## Finding a wanted maximum atomic spin moment among films that contain platinum

The question is which of 11 films that contain platinum has a maximum atomic spin moment of 3.94 μB, within 0.20 μB. I calculated the maximum atomic spin moment for one candidate at a time, with PBE in CP2K.

Here is the density of states near the Fermi level of each candidate, taken from earlier calculations.

| candidate | crystal structure | film | DOS within 0.2 eV of the Fermi level (states/eV per atom) |
|---|---|---|---|
| NiPdPt3(100) | – | 8 Å, Ni at the surface | 1.94 |
| PdPt3Ru(100) | – | 8 Å, Ru at the surface | 1.80 |
| Fe2Ni2Pt(100) | – | 7 Å, Pt at the surface | 1.04 |
| MnPt3(111) | Cu3Au type | 6.7 Å | 1.04 |
| Sc2Mn3Pt5Sb5(110) | – | 11 Å, Sc at the surface | 0.32 |
| FeCoPt(0001) | – | 12 Å, Pt at the surface | 0.73 |
| VPt3(111) | Cu3Au type | 4.5 Å | 1.00 |
| Mn3Pt5Re2Sb5(110) | – | 11 Å, Re at the surface | 0.49 |
| Fe3Pt(111) | Cu3Au type | 4.3 Å | 1.11 |
| Mn3Fe3Pt2(111) | – | 9 Å, Mn at the surface | 1.03 |
| MnFeCoPt(110) | P4mm | 4.1 Å | 0.60 |

I went by a trend seen in earlier results for films that contain platinum. Those with a higher density of states near the Fermi level mostly have a smaller maximum atomic spin moment. Fe2Ni2Pt(100) came first. Its maximum atomic spin moment is 3.04 μB. Too low, so I picked FeCoPt(0001), whose density of states near the Fermi level is lower at 0.73 states/eV per atom. Its result is 2.85 μB. With FeCoPt(0001), the rule of thumb failed. Other factors besides density of states near the Fermi level matter here. As the result falls short of the target, we turn to a crystal with a lower density of states near the Fermi level, namely Mn3Pt5Re2Sb5(110) (0.49 states/eV per atom), which yields 4.54 μB. The last two results, on a straight line, reach the target at a density of states near the Fermi level near 0.58 states/eV per atom. Among the candidates left, MnFeCoPt(110) is nearest with 0.60 states/eV per atom. It comes out at 4.13 μB. MnFeCoPt(110) meets the target with 4.13 μB. That took four runs.